# A search over the biaxial strain in its plane for a wanted density of states near the Fermi level of CuSnO2 (single layer)

At which biaxial strain in its plane does the density of states near the Fermi level of CuSnO2 (single layer) reach 0.316 states/eV per atom, within 0.005 states/eV per atom? This is answered by calculations with PBE in FLEUR. Lattice and atomic positions were taken from an earlier relaxation carried out with PBEsol. Within this protocol, a run can be made at each of 0, +0.8, +1.6 and +2.4 %, and at no setting outside this list.

The first run, at +0.8 %, gives 0.234 states/eV per atom.
The value is too low so far. To learn how it responds, the next run is at 0 %, giving 0.220 states/eV per atom.
This went the wrong way. A run on the opposite side, at +1.6 %, gives 0.266 states/eV per atom.
The last step was not yet far enough. The next setting, +2.4 %, lies beyond it and gives 0.314 states/eV per atom.
This meets the target of 0.316 states/eV per atom: at +2.4 % the value is 0.314 states/eV per atom. The search took four runs.